Which of 12 crystals with the hcp structure has a Young's modulus of 91.45 GPa, within 10.00 GPa? The Young's modulus is calculated with PET-MAD-S 1.6 in UPET 0.3.1, one candidate at a time. Previous calculations have established the volume per atom of all the candidates, which are summarised in the table below.

```
candidate  volume per atom (Å³)
Lu                         28.1
Zr                         23.6
Mg                         22.8
Hf                         22.5
Ru                         13.5
Cu                         11.5
Pd                         15.0
Li                         21.1
Ag                         17.5
Ti                         17.4
Ir                         14.4
Fe                          9.8
```

Previous results for crystals with the hcp structure reveal that the volume per atom and the Young's modulus tend to move in opposite directions, those with a larger volume per atom mostly having a lower Young's modulus. This helps to narrow the search. The search starts with Fe, which gives 398.01 GPa. Too high, then. Moving to a larger volume per atom leads to Hf (22.5 Å³), for which the calculation returns 122.15 GPa. A linear estimate from the last two results gives a volume per atom of about 23.9 Å³. Zr is nearest among those left. Its volume per atom is 23.6 Å³, and it gives 84.68 GPa. This is the crystal the search was meant to find, and it took three runs to reach it.